We used ABINIT with G0W0@LDA to work out which biaxial strain in the (10-10) plane gave BeO (wurtzite) a minimum direct gap of 10.080 eV, allowing 0.030 eV either way. All the crystal structures had been relaxed beforehand with PBEsol, and those were the structures the calculations used. Only the settings 0, +0.8, +1.6 and +2.4 % are admissible for the calculations.

Our first try was at 0 %, which came out at 10.644 eV.

That first run, at the outermost setting, gave a value that was too high. Nothing lay past it, so we went the other way to +1.6 %, and the result was 10.286 eV.

Joining the last two results with a straight line pointed to about +2.52 % for the target. The run at +2.4 %, the nearest available setting, gave 10.101 eV.

So we had hit the target within the tolerance and stopped.